The search covers 12 crystals that contain tin, looking for one with a band gap of 5.6 eV, within 0.1 eV. Each candidate is calculated separately with HSE06@PBE in GPAW 26.7.0. Before these calculations, the crystal structures were relaxed with PBEsol.

What is known in advance is the mean atomic mass of each candidate, given in the following table.

```
candidate            mean atomic mass (u)
Ca6SnO8 (Fm-3m)                     32.48
Si2GeSnO8 (P3)                      31.29
GeSn3Te4 (R3m)                     117.39
Lu2Sn2O7 (C2/m)                     63.58
Si3SnO8 (Immm)                      27.58
CsKSnCl6 (P4/nmm)                   55.94
LiSnNO (Pca2_1)                     38.91
Ca2ZrSnO6 (P4/mmm)                  38.61
MgZn2CdSn2O8 (C2/m)                 45.21
Na4ZrSnSe6 (P1)                     64.64
ZrSi2SnO8 (Immm)                    32.84
SnSe2 (I-42d)                       92.22
```

Within crystals that contain tin, earlier results link a higher mean atomic mass to a smaller band gap in most cases. That link steers the choice. We begin with Ca2ZrSnO6. Its band gap comes out as 4.5 eV. Since the result is too low, the search turns to Si2GeSnO8, whose mean atomic mass is lower at 31.29 u. Its result is 4.8 eV. That is too low, so the next candidate should have a lower mean atomic mass: Si3SnO8, at 27.58 u. It gives 5.6 eV. That is close enough to the target to end the search, after three runs, with this crystal.